### Effect of biaxial strain in the (001) plane on the mean nearest-neighbour distance of Ni3RuSi2Ge2 (Pm), with a target value in view

I search for the biaxial strain in the (001) plane that brings the mean nearest-neighbour distance of Ni3RuSi2Ge2 (Pm) to 2.3431 Å ± 0.0010 Å, calculating with PBE in CP2K. The settings I can compute are limited to -3, -2, -1 and 0 %.

Run one, at -2 %: 2.3459 Å. My current result is too high, and stretching a crystal usually moves its atoms apart. I therefore chose -3 % and obtained 2.3401 Å. I found no setting that works. The target of 2.3431 Å lies between the results for -3 % and -2 %, which are neighbours in the list, yet both miss the tolerance. Closest: -2 %, with 2.3459 Å. Linear interpolation puts the target near -2.5 %.